# Tuning the lattice parameter c of ScTaO4 (Cmc2_1) through the pressure

At what pressure does the lattice parameter c of ScTaO4 (Cmc2_1) come to 5.0350 Å, within a tolerance of 0.0080 Å? This is settled by calculations at the PBEsol level in VASP. Calculations are, however, available only at 0, 3, 6 and 12 GPa, so the answer must be drawn from these settings alone.

A first calculation at 0 GPa produces 5.1995 Å.
Because pressure usually shortens the lattice parameters, a value that is too high indicates which side of the range to explore. The next run, at 3 GPa, yields 5.1604 Å.
Drawing a straight line through the two most recent results, one expects the target at roughly 12.6 GPa. At 12 GPa, the nearest available setting, the value is 5.0379 Å.
This agrees with the target of 5.0350 Å to within the tolerance, and the search ends after three runs.

A complete record of the runs, in the order made, is given in the table below.

| pressure (GPa) | c (Å) |
|---|---|
| 0 | 5.1995 |
| 3 | 5.1604 |
| 12 | 5.0379 |